Which of 11 crystals that contain iron has a Debye temperature of 456 K, within 6 K? The Debye temperature is calculated with PET-OMat-S in UPET, one candidate at a time. For the candidates, earlier calculations provide the volume per atom listed here.

```
candidate            volume per atom (Å³)
Y3Sc3FeSb2 (Amm2)                   24.54
Fe3Ni4Pd2Pt3 (Pmm2)                 13.14
Fe2CoPd (R-3m)                      12.63
Mn2Fe2Co (C2/m)                     11.24
FeNi2Ir (P-3m1)                     12.30
Fe2CoRh (Heusler)                   12.64
MnFeCo (Cmme)                       11.41
CrFeC2 (P-6m2)                       9.47
CrFeSb2 (P-3m1)                     18.84
Fe3Ni4Pt (Pmmm)                     11.89
FeCo2Ni (Pmmm)                      11.05
```

In earlier results for crystals that contain iron, crystals with a larger volume per atom mostly show a lower Debye temperature, and the candidates are chosen accordingly. The first candidate is Fe2CoRh, with a Debye temperature of 337 K. Too low. Next comes CrFeC2, whose volume per atom is smaller at 9.47 Å³, and it gives 618 K. A straight line through the last two results puts the target at a volume per atom of about 11.30 Å³. Of those left, Mn2Fe2Co comes nearest (11.24 Å³), and it gives 456 K. This is within the tolerance of the target, so this crystal is the one sought.